### Finding the pressure that gives Si4Ge5Sn2C (Cm) a chosen mean nearest-neighbour distance

The pressure is varied for Si4Ge5Sn2C (Cm). The aim is a mean nearest-neighbour distance of 2.3108 Å, with a tolerance of 0.0030 Å. SIESTA 5.4.2 computes each run with PBE. The search is limited to the settings 0, 2, 4 and 6 GPa.

At 0 GPa, the first run yields 2.3535 Å. The value so far is too high. We know that pressure usually brings the atoms closer together. The next setting is therefore 2 GPa. It gives 2.3316 Å.

A straight line through the last two runs reaches the target at about 3.9 GPa. The nearest available setting is 4 GPa. It gives 2.3127 Å. This is close enough. The search is complete after three runs.